This page records a search for the biaxial strain in the (0001) plane that brings the density of states near the Fermi level of HfWN2 (P-6m2) to 0.427 states/eV per atom (tolerance 0.009 states/eV per atom), using PBE in FLEUR. I used structures that had already been relaxed with r2SCAN. The only settings available for runs are 0, +1.5, +3 and +4.5 %.

Starting at 0 %, I get 0.249 states/eV per atom.

Since the starting setting was already an extreme one and the result was too low, I could only move in one direction. The next run, with +1.5 %, gives 0.324 states/eV per atom.

A straight line through the last two runs reaches the target at about +3.6 %. The nearest setting available is +3 %, which gives 0.380 states/eV per atom.

The linear estimate from the last two points is about +4.3 %. I ran the closest available setting, +4.5 %, and got 0.427 states/eV per atom.

This lies within the tolerance, which ends the search after four runs.